Screening crystals that contain silver for a given band gap

The task is to find a band gap of 1.05 eV, within 0.05 eV, among 11 crystals that contain silver. Candidates are calculated one at a time using r2SCAN in VASP.

Earlier calculations give the formation energy of each candidate:

| candidate | structure | formation energy (eV/atom) |
|---|---|---|
| Sc2AgAsSe2 | I-4m2 | −1.131 |
| TiTaAg2 | P-6m2 | 0.277 |
| CdAg2SnS4 | I-42m | −0.454 |
| AlAgSnTe4 | I-4 | −0.332 |
| K2TiAg2Te4 | P4_2/mcm | −0.826 |
| InAgO | Cmme | −0.382 |
| Zr2InAgO6 | I-42m | −2.553 |
| Na2AgSbBr6 | Fm-3m | −1.036 |
| In2CdAg5 | I4/mmm | −0.032 |
| Ag4Pt | Im-3m | 0.404 |
| Sc2GaAg | P4/mmm | −0.496 |

Candidates are chosen using a trend seen in earlier results for crystals that contain silver. Those with a higher formation energy mostly show a smaller band gap.

1. The first candidate is InAgO, and its band gap comes out as 0.00 eV.
2. Since the value is below the target, we turn to Sc2AgAsSe2, with a lower formation energy of −1.131 eV/atom. It returns 1.28 eV.
3. Linear estimate from the last two results: a formation energy of about −0.996 eV/atom. The nearest remaining candidate, Na2AgSbBr6 at −1.036 eV/atom, gives 1.02 eV.

This crystal falls within the tolerance and is therefore the match. The search took three runs.